I used PBE in SIESTA 5.4.2 to find which of 8 crystals of space group P3m1 reaches a band gap of 1.7 eV. The tolerance was 0.1 eV, and each run covered one candidate. The structures were not relaxed with the method used here. That step was done with LDA.

Each candidate's mean atomic mass is already available. I list them below.

| candidate | mean atomic mass (u) |
|---|---|
| Sc2InN3 | 41 |
| ScAlInN3 | 38 |
| B6Sb5As | 62 |
| In6Sb5As | 114 |
| Ga6Sb5As | 92 |
| Al6Sb5As | 70 |
| Si5GeC6 | 24 |
| Fe3CoNiPt | 80 |

Earlier results for crystals of space group P3m1 show that those with a higher mean atomic mass mostly have a smaller band gap. I used that to choose among the candidates. The first candidate is Al6Sb5As. Its band gap comes out as 0.6 eV. The value is too low. Next came Si5GeC6, with a lower mean atomic mass of 24 u. That gives 1.7 eV. So this is the crystal that meets 1.7 eV.